Here is our question. Which of 13 crystals that contain indium has a volume per atom of 19.219 Å³, within 0.600 Å³? We calculate the volume per atom for one candidate at a time, using PET-OMAD-S+D3(BJ) in UPET 0.3.1.

The mean atomic mass does not need to be calculated. The table below gives it for every candidate.

| candidate | structure | mean atomic mass (u) |
|---|---|---|
| Sc4AlInN6 | C2/m | 33.8 |
| AlIn2As3 | C222 | 80.2 |
| Ga3InAs4 | P3m1 | 78.0 |
| AlIn2B3N6 | P-6 | 31.1 |
| ZnIn2Se4 | I-4 | 87.3 |
| Na2In3AgS6 | C2/m | 57.6 |
| ScAl4InN6 | Cm | 29.3 |
| Al4In2As3P3 | Cm | 54.6 |
| ScInN2 | I4_1/amd | 46.9 |
| In2CuAuTe2Se2 | C2 | 112.9 |
| AlGaInN3 | P2_1 | 42.3 |
| AlIn3P4 | Pmm2 | 61.9 |
| ScAl2InN4 | Pm | 33.7 |

Earlier results for crystals that contain indium show a trend. Those with a higher mean atomic mass mostly have a larger volume per atom. We use this to guide our choice.

The first candidate is ZnIn2Se4. Its volume per atom comes out as 25.131 Å³. The value lies above the target. The next candidate should have a lower mean atomic mass. AlIn3P4 has 61.9 u, and it gives 23.379 Å³. The result is above what we want. We turn to ScInN2, which has a lower mean atomic mass of 46.9 u. Its calculation gives 11.606 Å³. A linear estimate from the last two results places the target near a mean atomic mass of 56.6 u. The closest remaining candidate is Na2In3AgS6, at 57.6 u, giving 19.273 Å³. This crystal fits. The search is over.